The aim is to find, among 10 point defects in crystals that contain oxygen, one with a change in volume per atom of 5.994 % (tolerance 0.100 %). Each candidate is calculated in turn with MACE-MPA-0+D3(BJ) in MACE. The distance to the site's neighbours of each candidate is known from earlier calculations:

```
candidate  crystal structure                      defect  mean distance to neighbours (Å)
ZrHfO4                 P-4m2  La-doped, cell of 24 atoms                             2.40
TaNbO5                Pmn2_1   N-doped, cell of 28 atoms                             2.03
Al2GaInO6                 R3  Mg-doped, cell of 40 atoms                             2.07
GeTe2O6               P2_1/c   P-doped, cell of 36 atoms                             2.39
MgSiO3                  Imm2   B-doped, cell of 30 atoms                             1.83
InCuO2                  R-3m  Sc-doped, cell of 28 atoms                             2.14
MgZn4CdO6               P3m1   N-doped, cell of 36 atoms                             1.96
GaAgO2                  R-3m  Au-doped, cell of 28 atoms                             2.08
SiO2                      P1  Ga-doped, cell of 24 atoms                             1.84
Ba2LaNbO6               C2/m   P-doped, cell of 40 atoms                             2.39
```

The choice is guided by earlier results for point defects in crystals that contain oxygen, where a larger distance to the site's neighbours mostly came with a larger change in volume per atom.

The first run, for B-doped MgSiO3, gives -0.931 %. The result is too low. La-doped ZrHfO4, whose distance to the site's neighbours is 2.40 Å and so larger, gives 5.934 %. This crystal meets the target within the tolerance. Total: two runs.